Screening crystals that contain aluminium by Young's modulus

Out of 16 crystals that contain aluminium, we look for one with a Young's modulus of 282.92 GPa, within 10.00 GPa, and compute the Young's modulus one candidate at a time with PET-OMat-S+D3(BJ) in UPET 0.3.1.

The table below collects the formation energy of each candidate, as earlier calculations give it.

```
candidate              formation energy (eV/atom)
Y2ScAlN4 (C2/m)                             −1.68
ScAlN2 (Pmmn)                               −1.70
Al2InP2N (Imm2)                             −0.55
AlGa4In2P7 (Imm2)                           −0.35
Al2InAsP2 (I-4m2)                           −0.39
Al5Ga3Sb3As5 (Cm)                           −0.22
Al4TeSe2S (R3m)                             −0.58
Sc3AlIn2N6 (P2/m)                           −1.16
Al5Ga3Te2Se3S3 (P3m1)                       −0.56
YAlInN3 (C2/m)                              −0.94
Sc6AlInN8 (Pmmm)                            −1.70
Al2SbAs (P3m1)                              −0.19
Al5B2P7 (Imm2)                              −0.39
Al4Se3S (P3m1)                              −0.71
Al2SeS (P6_3mc)                             −0.77
Al2Ga5InAs8 (Cm)                            −0.29
```

Earlier results for crystals that contain aluminium show that those with a higher formation energy mostly have a lower Young's modulus. We use that to pick which candidate to try.

We start with Sc6AlInN8, and its Young's modulus comes out at 346.61 GPa. The result is above the target, so we go for a higher formation energy. With Y2ScAlN4, at −1.68 eV/atom, we get 280.45 GPa. Here we find it: this is the crystal we are after.